Calculations with LDA in VASP 6.6.1 locate the biaxial strain in the (001) plane that brings the volume per atom of V2ZnCdO7 (C2) to 12.457 Å³, within 0.010 Å³. Values exist only at 0, +0.75, +1.5 and +2.25 %, with no intermediate settings.

The first run, at +1.5 %, gives 12.603 Å³. The value so far is too high. Since stretching a crystal usually gives it more volume, the next run uses +0.75 %, which gives 12.531 Å³. A straight line through the last two runs reaches the target at about −0.02 %, and the nearest available setting, 0 %, gives 12.461 Å³. The result matches the target of 12.457 Å³ within the tolerance, so the search ends after three runs.